Calculations with MACE-MPA-0 in MACE serve to find the biaxial strain in the (001) plane that brings the in-plane stress of Cu3Ag3Sn2 (Pm) to −2.290 GPa, to within 0.300 GPa. Calculations are available only at -3, -1.5, +1.5 and +3 %, so the answer must be chosen from these settings.

At +1.5 %, the starting point, the result is 1.561 GPa.

Because more stretching needs more tensile stress, a value that is too high calls for a move to −1.5 %. That setting gives −1.592 GPa.

Still short of the target, the search continues in the same direction at −3 %, which yields −2.934 GPa.

Between the neighbouring settings −3 % and −1.5 % the result crosses −2.290 GPa, but no available setting lands within the tolerance. The closest is −3 %, at −2.934 GPa. A linear estimate puts the crossing at about −2.3 %.